**Finding the strain along [010] under uniaxial stress that gives TiTaAl4 (Imma) the wanted mean nearest-neighbour distance**

The mean nearest-neighbour distance of TiTaAl4 (Imma) depends on the strain along [010] under uniaxial stress. Target: 2.713 Å, tolerance 0.001 Å. Each run is a PBEsol calculation in VASP. Runs are possible at -1.5, 0, +1.5 and +3 % only.

First run, at 0 %: 2.709 Å. Current result: too low. From physics, stretching a crystal usually moves its atoms apart. So the search moves to +3 %. Result: 2.713 Å. This falls within the tolerance, and the search is done.